The task is to find the strain along [100] under uniaxial stress at which RuWN (P4/nmm) has a uniaxial stress of 8.111 GPa, within 1.000 GPa. Each trial is a PBEsol calculation in the unnamed plane-wave code. The calculations can be carried out only at the following settings: -2.4, -1.2, +1.2 and +2.4 %.

At +1.2 % the calculation gives 5.927 GPa.

As the current value is too low and more stretching needs more tensile stress, the search moves to +2.4 %. This gives 11.221 GPa. No available setting meets the tolerance. The target, 8.111 GPa, falls between the results at the neighbouring settings +1.2 % and +2.4 %, and the nearer of them is +1.2 %, giving 5.927 GPa. Interpolating linearly between the two, we would reach the target at roughly +1.7 %.